The strain along [0001] under uniaxial stress at which MoN (NiAs type) reaches a target density

At which strain along [0001] under uniaxial stress does the density of MoN (NiAs type) come to 9.26 g/cm³, within 0.01 g/cm³? I answered this with calculations using PBEsol in VASP. Only 0, +0.75, +1.5 and +2.25 % can be used as settings.

A first run at 0 % results in 9.32 g/cm³. I found the value to be too high. As stretching a crystal usually lowers its density, the next setting to try was +1.5 %, and it gave 9.26 g/cm³. This is within the tolerance of the target, so I stopped the search here.